The aim is to find the biaxial strain in the (001) plane at which the mean nearest-neighbour distance of BaCu2PBr (I4mm) equals 2.7307 Å to within 0.0010 Å. I use PBE calculations carried out with VASP 6.6.1. For this question I was limited to 0, +1, +2 and +3 %.

I start at 0 % and obtain 2.7051 Å. At this point my result was too low. It is known that stretching a crystal usually moves its atoms apart, so the next setting I chose was +1 %, and it yielded 2.7170 Å. A linear estimate from the last two points gives about +2.2 %. I therefore run at +2 %, the nearest available setting, and get 2.7246 Å. A straight line through the last two runs reaches the target at about +2.8 %. The nearest available setting is +3 %, which gives 2.7308 Å. The result agrees with 2.7307 Å within the tolerance, which concluded the search. In total I made four runs.